This section looks for the biaxial strain in its plane that gives NbMoS4 (single layer) a work function of 6.25 eV, within 0.01 eV. All runs use LDA in GPAW. Calculations are available only at -2, -1, 0, +1 and +2 %.

The starting point is 0 %. There the value is 6.22 eV. The result is too low. A single run cannot show the direction. The next run is at +1 %, and it gives 6.25 eV. This value is close enough to the target. The search is complete.